Which of 10 crystals of space group P3m1 that contain carbon has a band gap of 1.604 eV, within 0.080 eV? Each candidate is calculated in turn. The calculations use LAK in VASP. The geometries were not relaxed in these runs. They had been relaxed with PBE before.

The table below gives the known mean atomic mass of each candidate.

| candidate | mean atomic mass (u) |
|---|---|
| SiSn2C | 69 |
| Si3Ge2C5 | 29 |
| Si3Sn2C5 | 38 |
| TiSiC2 | 25 |
| Ta2Si3C5 | 51 |
| WSiC2 | 59 |
| TiW3CN3 | 82 |
| Si5SnC6 | 28 |
| Si3Pb2C5 | 56 |
| GeSnC2 | 54 |

Earlier results for crystals of space group P3m1 that contain carbon show a trend. Those with a higher mean atomic mass mostly have a smaller band gap. This guides the choice. The rule applies only to crystals of space group P3m1 that contain carbon.

First candidate: SiSn2C. The calculation gives 0.000 eV. Too low. The next pick is Si3Sn2C5, whose mean atomic mass is lower, at 38 u. The result is 1.675 eV. This crystal is the one sought. The search ends.